Selecting from crystals of space group P3m1 that contain sulfur by band gap

This search asks which of 13 crystals of space group P3m1 that contain sulfur has a band gap of 1.12 eV, within 0.06 eV. We calculate the band gap with HSE06@PBE in GPAW, one candidate at a time. All structures use geometries that PBE relaxed beforehand. We already know the mean atomic mass of every candidate, as the following table shows.

```
candidate,mean atomic mass (u)
Ge3TeSeS,76
RbLiS2,39
Zn3Cd2Hg3S8,80
Zn3Cd5SeS7,66
NaLiS2,24
Zn5CdSe2S4,60
Zn2CdHg3S6,86
CsLiS2,51
KLiS2,28
Zn3CdS4,55
GePb2SeS2,105
NaLiAl2S4,27
MgPbSeS,86
```

For crystals of space group P3m1 that contain sulfur, earlier results link a higher mean atomic mass to a smaller band gap in most cases, and the choice of the next candidate follows this trend. The first candidate is NaLiAl2S4, with a band gap of 1.39 eV. Since the value is too high, we move to a higher mean atomic mass and calculate RbLiS2 (39 u), which yields 2.18 eV. The result for RbLiS2 moves away from the target, against the rule of thumb, so the mean atomic mass is not all that counts. To bring the value down, the next candidate is Zn2CdHg3S6, with a higher mean atomic mass of 86 u. It gives 1.09 eV. This crystal meets the target, and the search ends.